### Dependence of the in-plane stress of Mo2TeSe3 (Imm2) on the biaxial strain in the (010) plane

Which biaxial strain in the (010) plane brings the in-plane stress of Mo2TeSe3 (Imm2) to −2.84 GPa, within 0.50 GPa, was established by successive MACE-MPA-0+D3(BJ) calculations with MACE. Only the settings -3, -1.5, +1.5 and +3 % can be examined, as the runs are restricted to these values.

The first calculation, at −3 %, gives −6.06 GPa.

Because more stretching needs more tensile stress, a result that is too low points to the side of the range where +1.5 % lies, and the run at that setting gave 2.37 GPa.

A straight line through the last two results reaches the target at about −1.3 %. The nearest available setting is −1.5 %, which gives −2.84 GPa.

This lies within the tolerance, and the search ended there.